Among 12 films with (001) faces, one with a surface energy of 0.39 J/m², within 0.06 J/m², is sought. Candidates are calculated one at a time with r2SCAN in GPAW 26.7.0.

For each candidate, the mean nearest-neighbour distance from earlier calculations is as follows.

\begin{tabular}{lrrr}
\hline
candidate & crystal structure & film & mean nearest-neighbour distance (Å) \\
\hline
AlGaS3(001) & C2/m & 13.5 Å & 2.269 \\
Hf2TaC3(001) & Immm & 14.5 Å & 2.222 \\
Al5Ni(001) & P2/m & 6.5 Å & 2.650 \\
TiC(001) & rock salt & 10.7 Å & 2.128 \\
CsI(001) & rock salt & 7.8 Å & 3.833 \\
RbF(001) & rock salt & 17.2 Å & 2.793 \\
GaAs(001) & Pa-3 & 3.5 Å & 2.402 \\
ZnS(001) & P4\_2/mnm & 3.8 Å & 2.194 \\
Pd(001) & fcc & 5.9 Å & 2.751 \\
ZnF2(001) & rutile & 4.7 Å & 1.873 \\
GeC(001) & rock salt & 19.5 Å & 2.143 \\
BaS(001) & rock salt & 12.9 Å & 3.154 \\
\hline
\end{tabular}

Earlier results for films with (001) faces show that a larger mean nearest-neighbour distance mostly goes with a lower surface energy. This guides the choice among the candidates.

1. First candidate: GeC(001), giving 0.80 J/m².
2. The result is too high, so GaAs(001) follows, with a larger mean nearest-neighbour distance of 2.402 Å. It yields 0.34 J/m².

The result is within the tolerance, and this crystal is the one sought.